I search for the strain along the line at right angles to a shortest lattice vector under uniaxial stress that gives In8Te2Se5S (single layer) an electron affinity of 4.379 eV (tolerance 0.010 eV), calculating with PBEsol in GPAW. The settings available to me are -3, -1.5, 0, +1.5 and +3 %, and no others.

First run at 0 %: 4.306 eV. That is too low, and one run does not tell me which way to move, so I try +3 % next. It gives 4.449 eV.

Drawing a straight line through the last two results, I expect the target near +1.5 %. I run the closest setting, +1.5 %, and get 4.373 eV. The result matches the target of 4.379 eV closely enough, so I end the search.